Using PBEsol in GPAW, the share of Si replaced by Ge is varied until the volume per atom of Si (Ia-3) lies within 0.1 Å³ of 19.8 Å³. Only the settings 0, 25, 62.5, 87.5 and 100 % were available for the runs.

A first run is made at 87.5 % and gives 20.6 Å³. The result lies above the target. To find out which way to move, the next run is made at 62.5 %, which gives 19.8 Å³. Here the target of 19.8 Å³ is met within the tolerance, after two runs in total.